The aim is to find the biaxial strain in the (001) plane at which the volume per atom of MnGa2Se4 (I-42m) reaches 25.07 Å³, within 0.04 Å³. This is determined by a series of SevenNet-0 calculations in SevenNet 0.13.0. Within this study, a crystal can be evaluated at -2.4, -1.6, -0.8 and 0 % only.

The first run, at 0 %, gives 25.55 Å³. The result up to this point is too high. Given that stretching a crystal usually gives it more volume, the setting -0.8 % is examined next. It gives 25.37 Å³. Drawing a straight line through the two most recent points, one expects the target at roughly -2.13 %. The run at -2.4 %, the nearest available setting, gives 25.00 Å³. Between -2.4 % and -0.8 % the target must be crossed. The next calculation is accordingly placed at -1.6 % and gives 25.18 Å³. The search ends without a setting that satisfies the tolerance. Between the neighbouring settings -2.4 % and -1.6 % the result passes the target of 25.07 Å³, but neither is close enough. The best available is -2.4 %, at 25.00 Å³. Linear interpolation places the target at about -2.09 %.

The runs described above are listed below in the order in which they were carried out.

\begin{tabular}{lr}
\hline
strain (\%) & volume per atom (Å³) \\
\hline
0 & 25.55 \\
-0.8 & 25.37 \\
-2.4 & 25.00 \\
-1.6 & 25.18 \\
\hline
\end{tabular}